Out of 10 crystals that contain indium, which one has a Debye temperature of 371 K within 20 K? Candidates are calculated one at a time with SevenNet-0+D3(BJ) in SevenNet to answer this. The table below lists the mean nearest-neighbour distance for each candidate, taken from earlier calculations.

```
candidate             mean nearest-neighbour distance (Å)
InCdBiTe (R3m)                                       2.85
TaIn2SbO8 (Cm)                                       2.00
Al2Ga3InN6 (P31m)                                    1.93
Sc3InO6 (Pc)                                         2.09
Y3ScAl4In4N12 (P3m1)                                 2.21
Y3Al2In3N8 (Cm)                                      2.24
Al2GaInS6 (R3)                                       2.39
Al2InN3 (Immm)                                       2.03
In3As2P (I-4m2)                                      2.60
InCdAsTe (R3m)                                       2.68
```

Among crystals that contain indium, earlier results indicate that a larger mean nearest-neighbour distance usually goes with a lower Debye temperature. That trend is used to guide the search. Y3ScAl4In4N12 was calculated first and gives a Debye temperature of 504 K. The result is too high, so a crystal whose mean nearest-neighbour distance is larger comes next. That is Al2GaInS6 (2.39 Å), which gives 372 K. Since this meets the target value 371 K, the search is finished.